This search covers 14 crystals that contain fluorine and looks for a minimum direct gap of 3.904 eV within 0.300 eV, using PBEsol as implemented in GPAW 26.7.0 for one candidate after another. The atomic positions and cell shapes used here were obtained earlier with PBE.

Below is the mean atomic mass of each candidate, known before the search starts.

<table>
<tr><th>candidate</th><th>mean atomic mass (u)</th></tr>
<tr><td>MgF2 (rutile)</td><td>20.8</td></tr>
<tr><td>SrAgSeF (P4/nmm)</td><td>73.4</td></tr>
<tr><td>BeF2 (P3_121)</td><td>15.7</td></tr>
<tr><td>CsLaNF (R3m)</td><td>76.2</td></tr>
<tr><td>BaCdCl2F2 (R-3m)</td><td>59.8</td></tr>
<tr><td>LuTaN2F2 (P-4m2)</td><td>70.3</td></tr>
<tr><td>SnF2 (P4_12_12)</td><td>52.2</td></tr>
<tr><td>NaBF4 (Cmcm)</td><td>18.3</td></tr>
<tr><td>NaTeH6O6F (R3)</td><td>18.1</td></tr>
<tr><td>KBe2BO3F2 (R32)</td><td>17.1</td></tr>
<tr><td>Cs2TiF6 (P-3m1)</td><td>47.5</td></tr>
<tr><td>LiZnF3 (Cmcm)</td><td>25.9</td></tr>
<tr><td>Li2AgF3 (C2/m)</td><td>29.8</td></tr>
<tr><td>CsNbF6 (R-3)</td><td>42.5</td></tr>
</table>

A useful guide for crystals that contain fluorine: in earlier results, a higher mean atomic mass mostly came with a smaller minimum direct gap. We choose candidates with this in mind. We start with NaBF4, which gives 7.995 eV. The result is above the target. We move to a higher mean atomic mass and pick BaCdCl2F2 (59.8 u), which gives 2.946 eV. Fitting a straight line to the last two results gives an estimated mean atomic mass of 51.9 u. SnF2, at 52.2 u, is the best match left. It yields 3.743 eV. The result lies within the tolerance, so this crystal is the one we wanted.